In this section I try to find which of 12 crystals that contain selenium has a minimum direct gap of 2.48 eV to within 0.05 eV, calculating the minimum direct gap of one candidate after another with HSE06@PBE in GPAW. The geometries were not relaxed as part of these calculations, but had been relaxed beforehand with PBE.

The following table gives the mean atomic mass of each candidate, which was known before the search.

```
candidate          mean atomic mass (u)
Mg2Hg2TeSe3 (Cm)                    102
Sn2SeS3 (Ima2)                       69
Al2SeS (Pmn2_1)                      41
Cd5Te2Se3 (Imm2)                    105
Ga2Se3 (Cc)                          75
Zn2CdSeS2 (Imm2)                     64
GeSnSb4Se8 (Cm)                      94
MgPb4Te2Se3 (Cm)                    135
RbNaSe (Cmcm)                        62
Mg8TeSe3S4 (P3m1)                    43
In2CdSe4 (I-42m)                     94
HfSe2 (I4_1/amd)                    112
```

Since earlier results for crystals that contain selenium show that a higher mean atomic mass generally comes with a smaller minimum direct gap, this was used as a guide in the search.

The first calculation was done for Cd5Te2Se3, and the result is 0.94 eV. This is too low, so the next candidate should have a lower mean atomic mass: Al2SeS, with a mean atomic mass of 41 u, which gives 2.48 eV. Al2SeS meets the target with 2.48 eV, so the search ends after two runs.